The aim is the strain along [0001] under uniaxial stress at which AlFeBi2O6 (R3) has a density of 8.002 g/cm³, within 0.010 g/cm³. Runs with PBE in Quantum ESPRESSO are used to find it. The available settings are limited to 0, +1, +2 and +3 %.

The first run, at 0 %, gives 8.069 g/cm³. So far the value was too high. The next setting, +2 %, lies on the side indicated by the fact that stretching a crystal usually lowers its density. Its result was 7.943 g/cm³. A linear estimate from the last two results puts the target near +1.1 %. The closest setting is +1 %, which gives 8.006 g/cm³. At +1 %, the value 8.006 g/cm³ lies within the tolerance, and the search ends after three runs.